**Finding the share of Ga replaced by Al that gives Ga8As7P (Cm) the wanted formation energy**

The question here is at which share of Ga replaced by Al the formation energy of Ga8As7P (Cm) reaches -0.57 eV/atom, within 0.01 eV/atom. I answer it with calculations using r2SCAN in GPAW. Runs are possible only at the following settings: 0, 25, 62.5, 75 and 100 %.

I start at 25 %, which gives -0.50 eV/atom.

The result lies above the target, and the direction is not yet known. A run at 62.5 % gives -0.57 eV/atom. This meets the target of -0.57 eV/atom within the tolerance, which ends the search.